Which of 10 films that contain sulfur has an electron affinity of 5.15 eV, within 0.10 eV? We compute the electron affinity one candidate at a time with optB88-vdW in CP2K 2026.2. The geometries come from an earlier PBEsol relaxation. Each candidate's band gap, from earlier calculations:

| candidate | crystal structure | film | band gap (eV) |
|---|---|---|---|
| K4C4S3N4O(010) | – | 13 Å, O at the surface | 4.185 |
| LiGaS2(010) | Pna2_1 | 11.8 Å | 2.825 |
| PdSeS(010) | Pca2_1 | 5.7 Å | 0.855 |
| BaSrS2(110) | – | 8 Å, Ba at the surface | 1.913 |
| K4TeC4S3N4(010) | – | 13 Å, Te at the surface | 3.554 |
| GaInS3(11-20) | R3c | 6.4 Å | 1.054 |
| Zn5SeS4(11-20) | R3m | 3.8 Å | 2.815 |
| ZrSnS4(110) | Imma | 7.7 Å | 0.868 |
| KCSN(010) | – | 13 Å, S at the surface | 4.104 |
| Hf3S2O4(100) | – | 8 Å, S at the surface | 1.607 |

Earlier results for films that contain sulfur show that those with a larger band gap mostly have a smaller electron affinity, which guides the choice.

The first candidate is ZrSnS4(110), with an electron affinity of 5.52 eV. Since the value is too high, we pick GaInS3(11-20) with its larger band gap (1.054 eV) and obtain 5.33 eV. Above the target, hence Hf3S2O4(100) next, whose band gap of 1.607 eV is larger. Result: 5.20 eV. That matches 5.15 eV within tolerance, and this crystal is the one looked for, found after three runs.